Among 15 crystals of space group C2/m, we seek one whose formation energy is −0.815 eV/atom, to within 0.080 eV/atom. Each candidate is calculated in turn with MACE-MPA-0, using MACE. Earlier calculations provide the mean nearest-neighbour distance for every candidate. These values are collected below.

| candidate | mean nearest-neighbour distance (Å) |
|---|---|
| Hf5As5O2 | 2.39 |
| ZrTa2N3 | 2.19 |
| Sc2AlIn2N5 | 2.19 |
| Ti2Ta4N3 | 2.13 |
| Co3Cu | 2.49 |
| InAuSb2 | 2.89 |
| Ni4Pt | 2.50 |
| Cu5PtSn6 | 2.63 |
| GeSn | 2.77 |
| YInCu2O4 | 1.95 |
| YScIn2N4 | 2.31 |
| MgCdSe2O8 | 1.75 |
| Co4Ni | 2.48 |
| RbSb2 | 3.19 |
| Si3CO8 | 1.65 |

Earlier results for crystals of space group C2/m show that those with a larger mean nearest-neighbour distance mostly have a higher formation energy as well. This guides the choice of the next candidate.

1. For Si3CO8, the first candidate, the formation energy is found to be −1.861 eV/atom.
2. Too low a value calls for a larger mean nearest-neighbour distance. The next candidate is ZrTa2N3, at 2.19 Å, and it yields −1.209 eV/atom.
3. From a linear estimate based on the last two results, the target should lie at a mean nearest-neighbour distance of about 2.52 Å. The nearest candidate left is Ni4Pt (2.50 Å), which gives −0.028 eV/atom.
4. The last two results suggest, on a straight line, a mean nearest-neighbour distance of about 2.29 Å. We therefore calculate YScIn2N4, whose mean nearest-neighbour distance of 2.31 Å is the closest remaining, and obtain −0.761 eV/atom.

The result matches the target of −0.815 eV/atom within the tolerance, so this is the crystal we were looking for.